## Search over biaxial strain in the (0001) plane for a target strain normal to the plane in Al2PN (R3m)

To find the biaxial strain in the (0001) plane at which the strain normal to the plane of Al2PN (R3m) comes to 0.67 % within 0.10 %, we ran vdW-DF-cx calculations in SIESTA 5.4.2. Calculations could be set up at -2.4, -1.2, +1.2 and +2.4 % and at no other settings.

At +1.2 %, the first calculation gave -0.53 %. Because a crystal that is stretched in a plane usually gets thinner across it and the last result was too low, the next setting followed directly: -2.4 %. Its run gave 1.26 %.

A linear estimate from the last two runs gave about -1.2 %. At -1.2 %, the nearest available setting, the result was 0.68 %. This was within the tolerance, so the search ended after three runs.